At what pressure does AlGaO3 (R-3) reach a lattice parameter a of 4.816 Å, to within 0.004 Å? To find out, we run PET-OMAD-S calculations in UPET at several settings. The settings available for a run are 0, 4, 8 and 12 GPa, and nothing in between.

We start at 0 GPa and get 4.887 Å. So far the value is too high, and pressure usually shortens the lattice parameters. That points to 8 GPa as the next setting, and it gives 4.837 Å. The last two results, joined by a straight line, point to about 11.4 GPa. Running at the nearest available setting, 12 GPa, gives 4.815 Å. The result falls within the tolerance, which completes the search.